Adjusting share of Br replaced by Cl to set the density of CsPbBr3 (cubic perovskite)

The aim was a density of 4.59 g/cm³ for CsPbBr3 (cubic perovskite), with a tolerance of 0.03 g/cm³, reached by varying the share of Br replaced by Cl. All runs were done in GPAW 26.7.0 at the PBEsol level. Runs were available for 0, 33.3, 66.7 and 100 %, and only for these.

The first run, at 0 %, gave 4.74 g/cm³.
Next came 33.3 %, which gave 4.58 g/cm³. It was chosen because the first run, made at an extreme setting, had given a value that was too high, leaving settings on one side only.
This lay close enough to 4.59 g/cm³, and the search was ended after two runs.
Exactly 4.59 g/cm³ corresponded to about 31.2 %, by interpolation between the runs.